Target: a minimum optical phonon frequency of 266.8 cm⁻¹ for Ge (diamond), within 0.8 cm⁻¹. Variable: biaxial strain in the (111) plane. Method: PET-OMat-S in UPET. Only the following settings are available: -1.6, -0.8, +0.8 and +1.6 %.

At -0.8 %, the first run gives 279.9 cm⁻¹. Too high. A single run cannot tell which way to go. The next run is at -1.6 %: 282.7 cm⁻¹. The last step went the wrong way. The next run is at +0.8 %, on the other side. It gives 271.9 cm⁻¹. Draw a straight line through the last two results. It meets the target at roughly +1.93 %. Next run: +1.6 %, giving 266.7 cm⁻¹. The target was 266.8 cm⁻¹. This result is within the tolerance, so the search ends.